The question here is which of 12 crystals that contain aluminium has a band gap of 4.4 eV, within 0.1 eV. The band gap is calculated with rSCAN in VASP 6.6.1, one candidate at a time. All crystal structures were first relaxed with PBEsol, and the calculations were then done on those structures. The table below gives the mean atomic mass of every candidate, which is known beforehand.

| candidate | structure | mean atomic mass (u) |
|---|---|---|
| Al7GaN8 | Cm | 23.2 |
| AlAgSe2 | I-42d | 73.2 |
| Al6Sb5As | Pm | 70.5 |
| GaAlSb2 | P-4m2 | 85.1 |
| Mn3Al5Ag2 | P4/mmm | 51.5 |
| Al2AsP | Cm | 40.0 |
| GaAlAs2 | Cm | 61.6 |
| La6AlInN2 | Fm-3m | 100.3 |
| Al2SbAs | R3m | 62.7 |
| Al4GaSbAs4 | R3m | 59.9 |
| Nb3Al | Pm-3n | 76.4 |
| HfAlTlBi2 | P-4m2 | 165.6 |

Earlier results for crystals that contain aluminium show that those with a higher mean atomic mass mostly have a smaller band gap. This guides the choice of the next candidate.

First we calculate Al2SbAs, which gives 0.9 eV. Too low. Moving to a lower mean atomic mass, the search takes Al7GaN8, at 23.2 u, which returns 4.4 eV. So this is the crystal that was looked for, and no further candidates need to be checked.